Goal: a volume per atom of 11.727 Å³, within 0.500 Å³, among 10 crystals of space group P-3m1. Method LDA, program Quantum ESPRESSO 7.5, one crystal per run.

Mean atomic mass is available for every candidate:

```
candidate  mean atomic mass (u)
VMoC2                        43
Al5InN6                      28
In3Pd2                      111
Cd3TeSe2                    104
GaIn2N3                      57
Ga5InN6                      46
SiGe3                        61
Al3Co2Ir                     65
Cu3Pt2                      116
Al3CoIr2                     87
```

Previous results for crystals of space group P-3m1: higher mean atomic mass, mostly larger volume per atom. Used to order the candidates.

Began with Al3CoIr2, which gives 12.484 Å³. Too high, so the search moves to a lower mean atomic mass. Al3Co2Ir, with 65 u, gives 11.744 Å³. That meets the target of 11.727 Å³, so this crystal is the one looked for. Stopped after two runs.